A chosen mean nearest-neighbour distance for SrPb3 (Cu3Au type), reached by varying the biaxial strain in the (111) plane

We look for the biaxial strain in the (111) plane that brings the mean nearest-neighbour distance of SrPb3 (Cu3Au type) to 3.5123 Å (tolerance 0.0006 Å), calculating with SCAN in VASP. Only a fixed set of settings can be run here: 0, +1, +2 and +3 %.

At 0 %, the result is 3.5244 Å. Too high on the first run, at the edge of the range. Only one direction is left to search. With +1 %, the result is 3.5213 Å. That step went the right way but not far enough, so the next run is further on, at +3 %. It gives 3.5119 Å. Close enough to the target of 3.5123 Å. The search ends after three runs.